Finding the biaxial strain in the (001) plane that gives Si5GeN8 (I-4) a set minimum direct gap

We want the biaxial strain in the (001) plane at which the minimum direct gap of Si5GeN8 (I-4) reaches 3.593 eV, within 0.010 eV. PBE+D3 calculations in SIESTA answer this. The crystal structures come from an earlier relaxation with PBEsol. The runs exist for 0, +1, +2 and +3 %, and for no other settings.

The first run, at +1 %, gives 3.764 eV. This is above the target. We do not yet know the direction, so a second run at +3 % follows. It yields 3.591 eV. That is close enough to 3.593 eV, and we stop here after two runs.